## Searching among crystals of space group I-4 for a given shear modulus

There are 10 crystals of space group I-4 to choose from. We want one whose shear modulus is 23.77 GPa, within 0.60 GPa, and we calculate one candidate at a time with PET-OMat-S in UPET 0.3.1.

Earlier calculations provide a useful starting point. The table lists the mean nearest-neighbour distance of every candidate.

| candidate | mean nearest-neighbour distance (Å) |
|---|---|
| GaInCdSiAs4 | 2.4790 |
| MgZnCd2S4 | 2.4322 |
| Zn2GeSnAs4 | 2.5080 |
| VCu4O4 | 1.9137 |
| MgZnCd2Te4 | 2.7497 |
| MgCu2SnTe4 | 2.6552 |
| Al2CuAgTe4 | 2.6515 |
| MgZnCd2Se4 | 2.5556 |
| GaCuHg2S4 | 2.3850 |
| LiPbBO4 | 1.6464 |

Earlier results for crystals of space group I-4 show that those with a larger mean nearest-neighbour distance mostly have a lower shear modulus. We use this to guide the choice. First in line is MgZnCd2S4. The calculated shear modulus is 21.55 GPa. The value is below the target. We therefore choose VCu4O4, which has a smaller mean nearest-neighbour distance of 1.9137 Å, and obtain 23.56 GPa. This is within the tolerance of the target, so this crystal is the one we were looking for.